The goal is a volume per atom of 13.89 Å³ for Ti2SiGe (Pmmm), within 0.08 Å³. We look for the pressure that gives it. The runs use PBE in CP2K. Nothing between the listed points is computed. The available settings are 0, 5, 10 and 15 GPa.

Start with 0 GPa. The value comes out at 15.49 Å³. Right now we are too high. From physics, pressure lowers the volume per atom. So the next run should use 10 GPa. That run gives 14.36 Å³. A linear estimate from the last two points puts the target near 14.2 GPa. We run at 15 GPa, the closest available setting. That gives 13.93 Å³. This meets the target 13.89 Å³ within the tolerance. No more runs are needed.